Which biaxial strain in the (11-20) plane brings the density of B2PN (R3m) to 3.080 g/cm³? We accept anything within 0.006 g/cm³. To find out, we run GFN1-xTB in tblite 0.8.0. The catch is that runs exist for -0.8, 0, +0.8 and +1.6 % and for nothing in between.

The search begins at +0.8 %, which gives 3.043 g/cm³.
The value came out too low. What we know is that stretching a crystal usually lowers its density. So −0.8 % is the sensible next step. It gives 3.120 g/cm³.
Use the last two points for a linear estimate. That gives about +0.03 %. The available setting nearest to it is 0 %, with 3.082 g/cm³.
This meets the target 3.080 g/cm³ within the tolerance. No more runs are needed.